### A search of crystals that contain tin for a given elastic constant C11

The target is an elastic constant C11 of 83.82 GPa, within 9.00 GPa, among 11 crystals that contain tin. Calculations with MACE-MPA-0 in MACE 0.3.16 were done for one candidate at a time.

Earlier calculations give the mean nearest-neighbour distance for every candidate, as shown in the following table.

| candidate | mean nearest-neighbour distance (Å) |
|---|---|
| Ge5Sn3 (P-43m) | 2.56 |
| GeSn3Pb4 (P-43m) | 2.84 |
| Si3Sn2C3 (P3m1) | 1.98 |
| HfGe2SnO8 (I-4) | 1.85 |
| HfGe2SnO6 (P4/m) | 2.14 |
| AgSnBi (R-3m) | 2.89 |
| AuPd2SnSb (P3m1) | 2.73 |
| SnCO4 (P4/nbm) | 1.56 |
| Ba4Zr3SnO12 (P4/mmm) | 2.29 |
| CeTi2Sn2Sb (P4mm) | 2.97 |
| Si2Sn (I-4m2) | 2.51 |

Previous results indicate that, for crystals that contain tin, those with a larger mean nearest-neighbour distance tend to have a lower elastic constant C11. I used this to select the candidates. The search started with HfGe2SnO8, giving an elastic constant C11 of 388.79 GPa. The value is above the target, so the next candidate has a larger mean nearest-neighbour distance. This is CeTi2Sn2Sb (2.97 Å), which gives 82.01 GPa. CeTi2Sn2Sb meets the target with 82.01 GPa, so the search ended after two runs.